We want the biaxial strain in the (001) plane that brings the maximum zone-centre phonon frequency without LO shift of Na2CO3 (C2/m) to 1393 cm⁻¹, with a tolerance of 1 cm⁻¹. To find it, we run calculations with PBE in VASP 6.6.1 at several settings. The available settings are limited to -1.5, -0.75, 0, +0.75 and +1.5 %.

As a starting point we take 0 %, which gives 1405 cm⁻¹. We are above the target and need a second point to find the direction. At +0.75 %, the result is 1399 cm⁻¹.

Drawing a straight line through the last two points, we expect the target near +1.50 %. We run the closest setting, +1.5 %, and get 1393 cm⁻¹. This is within the tolerance, so the search ends here.

Here is the complete list of runs, in the order in which they were done.

```
strain (%)  max. phonon at Γ, no LO shift (cm⁻¹)
0                                           1405
0.75                                        1399
1.5                                         1393
```